We look for the biaxial strain in the (0001) plane that brings the density of Al2O3 (R-3c) to 3.94 g/cm³. A deviation of 0.01 g/cm³ is allowed. The method is rigid-ion Morse, in LAMMPS. Runs are possible only at 0, +0.75, +1.5 and +2.25 %.

We begin at 0 % and get 4.06 g/cm³. The value so far is too high. We know that stretching a crystal usually lowers its density. So the next setting is +1.5 %. It gives 3.98 g/cm³. A straight line through the last two runs reaches the target at about +2.25 %. The nearest available setting is +2.25 %. It gives 3.94 g/cm³. The value lies within the tolerance, so we stop.